A crystal with the wanted band gap among crystals that contain lithium

To find a band gap of 5.7 eV within 0.2 eV among 10 crystals that contain lithium, we calculated the candidates one at a time with SCAN in GPAW. The structures used here come from an earlier relaxation with PBEsol.

Here is the mean atomic mass of every candidate, known beforehand:

| candidate | mean atomic mass (u) |
|---|---|
| Li4SnO4 (P-1) | 23.4 |
| LiTaO3 (Cmcm) | 47.2 |
| Li8HfO6 (R-3) | 22.0 |
| Li2CuI3 (P-3m1) | 76.4 |
| LiPt3 (Cu3Au type) | 148.0 |
| NaLiCdSiO4 (Pmm2) | 29.3 |
| Li2CdSiO4 (Pmm2) | 27.3 |
| LiSi2N3 (Cmc2_1) | 17.5 |
| Li2GaAu (F-43m) | 70.1 |
| LiInS2 (P3m1) | 46.5 |

Since earlier results for crystals that contain lithium show a higher mean atomic mass mostly going with a smaller band gap, the search follows that pattern when choosing candidates.

1. The first candidate is Li2GaAu, with a band gap of 0.0 eV.
2. Since that is too low, we pick LiSi2N3, whose mean atomic mass is lower at 17.5 u. Its result is 5.7 eV.

That fits, so the search stops with this crystal.